# Finding among crystals of two elements a crystal with a given refractive index at 589 nm

This search looks among 11 crystals of two elements for one whose refractive index at 589 nm equals 2.56, within 0.07. Candidates are calculated one after the other with LAK in VASP.

Earlier calculations provide the band gap for every candidate, as shown in the following table.

```
candidate  structure  band gap (eV)
NiGe            Pnma           0.00
TiO2        I4_1/amd           2.66
Mo3P2         P4/mbm           0.00
Ti5Si3      P6_3/mcm           0.00
MgO        rock salt           5.95
Ga2Mo3        P4/mbm           0.00
MgSe       rock salt           2.60
SiO2          P3_221           6.55
Al2Mo3        P4/mbm           0.00
Hf5Si3      P6_3/mcm           0.00
TeO2        P4_12_12           3.55
```

Previous results for crystals of two elements point to a common trend, in which candidates with a larger band gap mostly have a lower refractive index at 589 nm. This trend is used to pick the next candidate.

1. Starting with Al2Mo3, the calculated refractive index at 589 nm is 3.50.
2. Since the value is too high, a candidate with a larger band gap is chosen next. This is TeO2, whose band gap is 3.55 eV, and its result is 2.31.
3. From the last two points, a straight line predicts a band gap of roughly 2.80 eV. The nearest remaining crystal is TiO2, with 2.66 eV. It yields 2.60.

This value matches 2.56 within the tolerance, so this crystal is the one that was looked for.